We sought the pressure at which the density of Rh (fcc) reaches 13.01 g/cm³, within 0.02 g/cm³, using LDA calculations in ABINIT 10.8.3. Runs are available at 0, 3, 6 and 9 GPa and at no other settings.

At 9 GPa, the calculated value is 13.24 g/cm³.

Because pressure raises the density, a result that is too high points towards 3 GPa. The calculation at that setting gives 13.01 g/cm³.

With the target of 13.01 g/cm³ now matched within the tolerance, the search ends after two runs.